Tuning the volume per atom of Bi2Te2Se (R-3m) by biaxial strain in the (0001) plane

At which biaxial strain in the (0001) plane does the volume per atom of Bi2Te2Se (R-3m) come to 30.8 Å³, within 0.1 Å³? Calculations with PBE+D3(BJ) in VASP are used to answer this. Only the following settings can be computed: -3, -2, -1 and 0 %.

The search begins at 0 %, which gives 31.7 Å³. So far the result is too high. It is known that stretching a crystal usually gives it more volume. This points to −1 % as the next setting, and it gives 31.4 Å³. The linear estimate from the last two runs is about −3.0 %. The closest setting that can be run is −3 %, and it gives 30.8 Å³. This run is within the tolerance. No further settings are tried.